The task: find, among 11 crystals of two elements, a crystal whose band gap comes within 0.20 eV of 2.36 eV. The unnamed code computes one candidate after the other with HSEsol. The atomic positions and cell shapes are relaxed beforehand with PBEsol.

Below, each candidate appears with its known mean atomic mass.

<table>
<tr><th>candidate</th><th>structure</th><th>mean atomic mass (u)</th></tr>
<tr><td>CuCl</td><td>zinc blende</td><td>49</td></tr>
<tr><td>HgS</td><td>P6_3/mmc</td><td>116</td></tr>
<tr><td>Si2Ge3</td><td>R3m</td><td>55</td></tr>
<tr><td>GaSb</td><td>zinc blende</td><td>96</td></tr>
<tr><td>CaF2</td><td>rutile</td><td>26</td></tr>
<tr><td>LaBi</td><td>rock salt</td><td>174</td></tr>
<tr><td>V8Cr</td><td>I4/mmm</td><td>51</td></tr>
<tr><td>Na2Br3</td><td>R-3c</td><td>57</td></tr>
<tr><td>Cs2O</td><td>Pnnm</td><td>94</td></tr>
<tr><td>HfO2</td><td>Pca2_1</td><td>70</td></tr>
<tr><td>Ga2O3</td><td>C2/m</td><td>37</td></tr>
</table>

Among crystals of two elements, a higher mean atomic mass mostly goes with a smaller band gap, according to earlier results. The search uses this to pick its next candidate.

We begin with V8Cr, which gives 0.00 eV. The result falls short. The next candidate, Ga2O3, has a lower mean atomic mass of 37 u and yields 4.02 eV. A straight line through the last two results puts the target at a mean atomic mass of about 43 u. Of the remaining candidates, CuCl comes nearest with 49 u, and it gives 2.33 eV. This crystal fits the target, and the search finishes after three runs.